## Finding the right share of Ca replaced by Ba for a chosen density in CaClF (P4/nmm)

The goal is a density of 2.925 g/cm³ for CaClF (P4/nmm), give or take 0.070 g/cm³. The question is what share of Ca replaced by Ba gets there. We use PBE calculations in the unnamed plane-wave code to find out. Runs were possible at a fixed set of settings only. These were 0, 25, 50, 75 and 100 %.

A first calculation at 50 % gives 3.682 g/cm³. The result is above the target. We need a second point to learn the direction. At 75 %, we get 4.061 g/cm³. A straight line through the last two runs hits the target at about 0 %. The nearest available setting is 0 %. It gives 2.954 g/cm³. The target is reached, and the search ends after three runs.